# Finding the strain along [11-20] under uniaxial stress at which ZnGeO3 (R3c) attains a chosen transverse strain

The aim here is to find at which strain along [11-20] under uniaxial stress the transverse strain of ZnGeO3 (R3c) comes to 0.267 %, within 0.060 %. I answer this with PBEsol calculations in VASP 6.6.1. Calculations can be carried out only at the following settings: -2, -1, +1 and +2 %.

I began at +2 % and obtained -0.571 %. The value obtained so far was too low. Since a crystal that is stretched in one direction usually shrinks across it, I chose -1 % as the next setting, which gave 0.309 %. This is close enough to 0.267 % to fall within the tolerance, so no further runs were needed.